Out of 11 crystals that contain cobalt, one with a mean nearest-neighbour distance of 2.20 Å is sought, within 0.01 Å. Each candidate is calculated in turn with PBEsol in VASP 6.6.1. The candidates and their known mean atomic masses are as follows.

\begin{tabular}{lr}
\hline
candidate & mean atomic mass (u) \\
\hline
Al5CoNi4 (P4/mmm) & 42.9 \\
K3CoF6 (Fm-3m) & 29.0 \\
Al4CoNi2Rh (P4/mmm) & 48.4 \\
Co2Ni2SiGe (Pm) & 56.0 \\
FeCo5 (P-62m) & 58.4 \\
Co3NiSi2Ge2 (Pm) & 54.6 \\
Ta2NbCo12W (I4/mmm) & 84.1 \\
MnCo2Ni2Ru5 (P4/mmm) & 79.6 \\
CeCoRu (Imma) & 100.0 \\
Ti3Co2PdGe3 (Amm2) & 65.1 \\
Hf3Co3Si2Ge (P-6) & 93.5 \\
\hline
\end{tabular}

The search relies on a trend seen in earlier results for crystals that contain cobalt. Those with a higher mean atomic mass mostly have a larger mean nearest-neighbour distance. MnCo2Ni2Ru5 is calculated first. The result is 2.49 Å. Since the value is too high, K3CoF6 is chosen next for its lower mean atomic mass, 29.0 u. It gives 2.20 Å. That settles it: this is the crystal that was looked for.